# Finding the strain along [110] under uniaxial stress at which BiClO (P4/nmm) reaches a given density

In this example, the strain along [110] under uniaxial stress is sought at which the density of BiClO (P4/nmm) reaches 7.71 g/cm³, within 0.01 g/cm³. The question is answered by calculations with PBE+D3(BJ) in Quantum ESPRESSO. Calculations can be run only at the following settings: 0, +1.5, +3 and +4.5 %.

At 0 %, the first run gives 7.74 g/cm³. The result obtained so far is too high. This can be corrected by using the fact that stretching a crystal usually lowers its density. On that basis +1.5 % is chosen, giving 7.71 g/cm³. The result is close enough to the target, 7.71 g/cm³, and no further runs are needed. In total, two runs were made.